At which volume per atom does AlN (rock salt) have a pressure of 32.4 GPa? A deviation of up to 2.0 GPa is accepted. The search uses PBEsol calculations run in the unnamed plane-wave code. No runs can be made at settings other than 7.496, 7.612, 7.634, 7.739, 7.778, 7.829, 7.943, 8.026, 8.109, 8.275, 8.287, 8.44, 8.523, 8.69, 8.711, 8.771, 8.922, 9.019, 9.195 and 9.414 Å³.

The search starts at 8.109 Å³. The result is 5.5 GPa. The current value is too low. It is known that a smaller volume means a higher pressure. The next setting is chosen on that basis. The run uses 7.778 Å³. It gives 18.4 GPa.

By a straight line through the last two points, the target lies near 7.419 Å³. 7.496 Å³ is the nearest setting available. It yields 31.5 GPa. This value is within the tolerance around the target of 32.4 GPa. The search is complete after three runs.

Every run described above appears in the next table. The order matches the order of the calculations.

```
volume per atom (Å³),pressure (GPa)
8.109,5.5
7.778,18.4
7.496,31.5
```